This section looks for a volume per atom of 28.9 Å³, within 0.5 Å³, among 9 crystals that contain sulfur. We compute the volume per atom of each candidate separately, with r2SCAN in VASP. The mean atomic mass of each candidate is already known. The table lists it.

```
candidate         mean atomic mass (u)
Mg3ZnSe2S2 (Cm)                   45.0
Y4As2S3 (P-6m2)                   66.8
TaNbS5 (Pmm2)                     62.0
Ba2Cu2CS (P-6m2)                  74.3
Zr3TiS2O6 (Pm)                    40.1
Be4CdSe2S3 (R3m)                  40.3
Ge7Te3Se3S (Cm)                   82.9
CsInS2 (R-3m)                     78.0
Rb4TeS (R-3m)                     83.6
```

The choice follows a trend seen in earlier results for crystals that contain sulfur. Those with a higher mean atomic mass mostly have a larger volume per atom.

For Rb4TeS, the first candidate, the volume per atom is 45.4 Å³. The result is too high. We turn to a lower mean atomic mass and choose Mg3ZnSe2S2 (45.0 u). It yields 23.5 Å³. The result is too low. We turn to a higher mean atomic mass and choose TaNbS5 (62.0 u). It yields 29.0 Å³. The crystal matches the target within the tolerance. The search ends.